An effective hole mass of 0.765 mₑ, within 0.020 mₑ, is the target of this search among 12 crystals that contain selenium. For each candidate, the effective hole mass is obtained from a separate r2SCAN calculation in VASP. Values of minimum direct gap from earlier calculations are given for each candidate in the following table.

```
candidate,structure,minimum direct gap (eV)
Al2CuAuSe4,I-4,1.06
Cd3Se2S,Cmc2_1,1.26
Ge4SnTe2Se3,I4mm,0.51
Cd6TeSe5,Cm,0.83
In2SeS,Pmn2_1,1.91
Mg3SeS2,R3,3.80
Cd5Se2S3,Cm,1.25
Lu4Cu4Se7S,Imm2,1.63
Mg2Cd3Hg3Se8,P222,0.83
ZnBeCd3Te4Se,C222,1.40
Ge5SnTeSe5,P3m1,0.61
MgCd2HgSe4,Cm,1.01
```

In earlier results for crystals that contain selenium, the effective hole mass is mostly larger when the minimum direct gap is larger. The selection of candidates is based on this.

1. The calculation of Cd6TeSe5 is carried out first and gives 0.290 mₑ.
2. A larger minimum direct gap is sought in the next candidate because the last result lies below the target. This leads to In2SeS, with 1.91 eV, which gives 0.574 mₑ.
3. The last result falls short of the target. A candidate with a larger minimum direct gap is therefore calculated: Mg3SeS2 (3.80 eV), which yields 0.755 mₑ.

The search ends here, since this crystal reaches the target of 0.765 mₑ within the tolerance after three runs.